### Locating a specified transverse speed of sound among crystals of space group P3m1 that contain phosphorus

Among 14 crystals of space group P3m1 that contain phosphorus, the search looks for one with a transverse speed of sound of 2.77 km/s, within 0.04 km/s. Each candidate is calculated separately with GFN1-xTB in tblite.

Values of the volume per atom, known from earlier calculations, are available for every candidate:

\begin{tabular}{lr}
\hline
candidate & volume per atom (Å³) \\
\hline
In6AsP5 & 26.88 \\
Ga3InP4 & 23.16 \\
Al8As7P & 21.60 \\
Al2Ga6As7P & 23.22 \\
Al4As3P & 21.54 \\
AlIn3P3N & 22.90 \\
In3AsP2 & 27.03 \\
AlIn2P3 & 24.62 \\
Al2InP3 & 23.11 \\
GaInAsP & 24.39 \\
Al4Ga2As5P & 22.28 \\
Al8AsP7 & 21.45 \\
AlGa5As5P & 23.38 \\
Al2AsP & 21.45 \\
\hline
\end{tabular}

In crystals of space group P3m1 that contain phosphorus, the transverse speed of sound is mostly lower when the volume per atom is larger, as earlier results show. The search uses this trend to pick candidates.

1. The first candidate is In6AsP5, with a transverse speed of sound of 2.21 km/s.
2. The result lies below the target. Next is AlIn2P3, whose volume per atom of 24.62 Å³ is smaller, and the calculation gives 2.60 km/s.
3. The last two results define a straight line that meets the target at a volume per atom of about 23.63 Å³. The nearest remaining candidate, AlGa5As5P at 23.38 Å³, yields 2.39 km/s.
4. Contrary to the rule of thumb, AlGa5As5P lies further from the target, which shows that volume per atom alone does not decide. The search goes on. With the value too low, Al8As7P follows, with a smaller volume per atom of 21.60 Å³. It yields 2.80 km/s.

With this value inside the tolerance, the crystal is the one sought, and the workflow finishes after four runs.